### Setting pressure so that PbTe (rock salt) has the wanted volume per atom

rev-vdW-DF2 calculations in CP2K are used to find the pressure at which PbTe (rock salt) has a volume per atom of 35.15 Å³, to within 0.08 Å³. Runs are limited to 0, 0.5, 1 and 2 GPa.

The first run, at 0 GPa, gives 35.99 Å³.

So far the result is too high. Because pressure lowers the volume per atom, the search moves to 0.5 GPa. The result there is 35.55 Å³.

On a straight line through the last two runs, the target falls at about 0.95 GPa. The run at 1 GPa, closest to that, gives 35.14 Å³.

This meets the target within the tolerance, and no further runs are needed.